Which of 12 films with (10-10) faces has a surface energy of 2.8 J/m², to within 0.1 J/m²? We calculate the surface energy one candidate at a time with PBEsol in GPAW. Earlier calculations give the mean nearest-neighbour distance for every candidate, as listed here.

| candidate | crystal structure | film | mean nearest-neighbour distance (Å) |
|---|---|---|---|
| Zr2HfN3(10-10) | P-3m1 | 11.1 Å | 2.16 |
| Na2Li4InSb(10-10) | R-3m | 4.2 Å | 2.82 |
| K2HgAs(10-10) | P6_3/mmc | 4.5 Å | 2.89 |
| Ti(10-10) | hcp | 15.1 Å | 2.81 |
| TaMoN2(10-10) | P-3m1 | 5.0 Å | 2.11 |
| CrPtTe4(10-10) | P-3m1 | 13.7 Å | 2.63 |
| LiTlGe(10-10) | P6_3mc | 7.8 Å | 2.66 |
| Ta2NbC3(10-10) | P-3m1 | 5.4 Å | 2.04 |
| Pd(10-10) | P6_3/mmc | 7.1 Å | 2.68 |
| LuY(10-10) | R-3m | 4.0 Å | 3.28 |
| SrAs(10-10) | P-62m | 14.3 Å | 2.81 |
| KAgBr2(10-10) | P-3m1 | 7.3 Å | 2.88 |

The choice is guided by a trend seen in earlier results for films with (10-10) faces: a larger mean nearest-neighbour distance mostly means a lower surface energy. The first candidate is SrAs(10-10), and its surface energy comes out as 0.9 J/m². Too low, so we pick a smaller mean nearest-neighbour distance. For Zr2HfN3(10-10), with 2.16 Å, we get 2.8 J/m². This is the crystal we were after, which ends the search after two runs.